This section finds the biaxial strain in the (10-10) plane that gives SiGe (P6_3mc) a mean nearest-neighbour distance of 2.4060 Å, within 0.0005 Å. All runs used PET-MAD-S 1.6 as implemented in UPET. Only -0.5, 0, +0.5 and +1 % are available as settings for the runs.

A first calculation at 0 % yields 2.4032 Å. It is known that stretching a crystal usually moves its atoms apart. The result so far was too low, so the next setting was +1 %. This gave 2.4060 Å. The target was 2.4060 Å, and this result is within the tolerance. The search ended after two runs.